For In2AsP (P-4m2), I look for the share of In replaced by Ga at which the density comes to 4.77 g/cm³, within 0.02 g/cm³, using PBE+D4 in VASP. Keep in mind that the setup allows 0, 25, 50, 75 and 100 % and nothing else.

The first run, at 75 %, gives 4.91 g/cm³.

The value is too high. With only one run I cannot tell the direction, so I try 25 % next and get 5.10 g/cm³.

The value gets worse, so the direction is wrong. At 100 %, on the other side, I get 4.78 g/cm³.

That is within the tolerance, and the search stops here.